Goal: a mean nearest-neighbour distance of 1.896 Å (tolerance 0.001 Å) for GaN (zinc blende), by adjusting the thickness of a film with (110) faces. Method: PET-OMAD-S+D3(BJ) in UPET 0.3.1. Only the settings 4.8, 6.4, 7.9 and 9.5 Å are open to me for calculations.

I started at 4.8 Å and obtained 1.873 Å. I started at the end of the available range and got a value that was too low. That leaves only the settings on one side, and I continued with 6.4 Å, which gave 1.883 Å. The last step went the right way but not far enough, so I ran 7.9 Å next. It gave 1.896 Å. The result lies within the tolerance of the target, so no further runs are needed.